We look for the biaxial strain in the (0001) plane that brings the density of Sr3Co2O6 (R-3c) to 5.856 g/cm³, within 0.006 g/cm³, using PBEsol calculations in VASP. Each candidate setting must come from this list: -1.5, -1, -0.5 and 0 %.

The first run, at 0 %, gives 5.809 g/cm³. The value so far is too low. Since stretching a crystal usually lowers its density, the next run moves to -0.5 %, which gives 5.853 g/cm³. This one is within the tolerance, and the search finishes.